The aim here is to find the biaxial strain in the (001) plane that gives ZnTe (zinc blende) a band gap of 1.348 eV within 0.003 eV. All calculations were done with PBE in FLEUR MaX-R8.1. The crystal structures had been relaxed with PBEsol before these calculations. Only -0.8, 0, +0.8 and +1.6 % can be used as settings.

The first run, at 0 %, gives 1.340 eV. This is below the target, and a single run does not show which way to go, so I made a second run at +0.8 %. It gives 1.264 eV.

That moved the result away from the target, so the next run was on the other side, at −0.8 %. It yields 1.347 eV. This falls within the tolerance, which ends the search after three runs.